For SiO2 (P3_221), the biaxial strain in the (0001) plane was sought at which the density equalled 2.649 g/cm³ to within 0.005 g/cm³. The density was calculated with non-SCC DFTB using DFTB+ 25.1. No settings other than -1, -0.5, 0, +0.5 and +1 % could be used for the runs.

Starting at 0 %, the calculation gave a value of 2.705 g/cm³. The current value was too high, and because stretching a crystal usually lowers its density, the search turned to the side this implied. At +0.5 % the result was 2.679 g/cm³. A linear estimate put the target at approximately +1.08 %. The closest setting that could be used was +1 %, where the result was 2.652 g/cm³. This value satisfied the tolerance set for the target, and the search finished after three runs in total.